This part of the report searches for the biaxial strain in the (100) plane that gives Sc2Ge2O7 (C2/m) a volume per atom of 12.543 Å³, within 0.020 Å³, based on calculations with HSE06 in the unnamed code. Only the settings -1.5, -0.75, 0, +0.75 and +1.5 % were available for the runs.

At 0 %, the first calculation gives 12.454 Å³.
It is known that stretching a crystal usually gives it more volume. As the current value was too low, this pointed towards +1.5 %, and that run returned 12.638 Å³.
From a linear estimate based on the last two runs, the target should be reached at about +0.73 %. Running at the nearest available setting, +0.75 %, gives 12.547 Å³.
This value is sufficiently close to the target, and so no further runs were needed.